We look among 10 crystals of four elements for one with a formation energy of -2.81 eV/atom, to within 0.09 eV/atom. Each candidate is calculated separately with PBE in GPAW. The candidates and their known mean atomic mass are listed below.

| candidate | structure | mean atomic mass (u) |
|---|---|---|
| CaCu3Pt4O12 | Im-3 | 60.2 |
| Al2In6SbAs7 | Amm2 | 86.8 |
| Fe5NiGeSn | Amm2 | 66.2 |
| SrMgVO4 | I4mm | 32.4 |
| Y2Sc3In3N8 | Cmm2 | 48.1 |
| AlGaInN3 | P3m1 | 42.3 |
| BaNaLi4Si2 | Pmm2 | 30.5 |
| K2NaCrF6 | Fm-3m | 26.7 |
| Zr2HfGeS8 | C222 | 57.5 |
| Na2In3Sn2Pb | Pmmm | 104.4 |

Earlier results for crystals of four elements show that those with a higher mean atomic mass mostly have a higher formation energy. We use this to guide the choice of the next candidate. We start with AlGaInN3. It gives -0.45 eV/atom. To bring the value down toward the target, we try a lower mean atomic mass. BaNaLi4Si2, at 30.5 u, gives -0.17 eV/atom. With BaNaLi4Si2, the value moved further from the target, which the rule of thumb did not predict. Mean atomic mass alone is not enough, so we keep searching. To bring the value down toward the target, we try a lower mean atomic mass. K2NaCrF6, at 26.7 u, gives -2.83 eV/atom. That result is within the tolerance, so this crystal is the one sought.